Volume per atom of LaAs (CsCl type) as a function of pressure

Runs with r2SCAN in the unnamed code are used to find the pressure at which LaAs (CsCl type) reaches a volume per atom of 22.66 Å³. A deviation of up to 0.30 Å³ is accepted. Calculations can be done for -2, -1, 0, 0.9, 2.1, 4.5, 9, 15, 22.5 and 30 GPa and for no other setting.

A run at 0 GPa comes first. It gives 26.23 Å³.
So far the result is too high. Since pressure lowers the volume per atom, the next run uses 0.9 GPa. The result is 25.91 Å³.
A linear estimate from the last two runs points to about 10.04 GPa. We run at 9 GPa, the closest setting available. The result is 23.66 Å³.
A straight line through the two latest points suggests 12.60 GPa. Running at 15 GPa, as close as the settings allow, gives 22.46 Å³.
This is within the tolerance of the target, 22.66 Å³. The search ends here, after four runs.